## Adjusting the volume per atom of ThGa2 (I4_1/amd) by biaxial strain in the (001) plane

At which biaxial strain in the (001) plane does ThGa2 (I4_1/amd) have a volume per atom of 21.34 Å³, within 0.03 Å³? Calculations with PBEsol in the unnamed code provide the answer. It is worth keeping in mind that the runs are limited to a fixed set of settings, namely -0.8, 0, +0.8 and +1.6 %.

Our first run is at +0.8 %. It gives 21.79 Å³. As stretching a crystal usually gives it more volume, and the present value is too high, the search moves towards 0 %. With this setting we obtain 21.56 Å³. Drawing a straight line through the last two results, we expect the target near −0.77 %. We run the closest available setting, −0.8 %, and obtain 21.33 Å³. This agrees with the target within the tolerance, which concludes the search.